This brief records a search among 13 elemental crystals for a product of resistivity and mean free path of 19.6 ×10⁻¹⁶ Ω m² (tolerance 0.7 ×10⁻¹⁶ Ω m²). Each candidate is calculated in turn with the unnamed plane-wave code at the PBEsol level.

For each candidate, the volume per atom has already been calculated. These values are as follows.

```
candidate      volume per atom (Å³)
Ti (fcc)                       16.7
Sn (I4_1/amd)                  26.9
Au (R-3m)                      17.0
Li (fcc)                       20.2
W (P6/mmm)                     16.1
Sc (R-3m)                      23.6
Hf (hcp)                       21.6
Ba (fcc)                       58.5
Tc (fcc)                       14.1
Pd (R-3m)                      14.6
Re (bcc)                       14.7
Rb (fcc)                       86.7
Sc (hcp)                       23.6
```

Among elemental crystals, a larger volume per atom has in earlier results mostly gone together with a larger product of resistivity and mean free path. The search makes use of this tendency.

Calculation begins with Tc, which gives 3.4 ×10⁻¹⁶ Ω m². Being too low, the last result points to a larger volume per atom. Ba, with 58.5 Å³, is calculated next and gives 19.9 ×10⁻¹⁶ Ω m². With this result inside the tolerance, the crystal is identified and the search stops.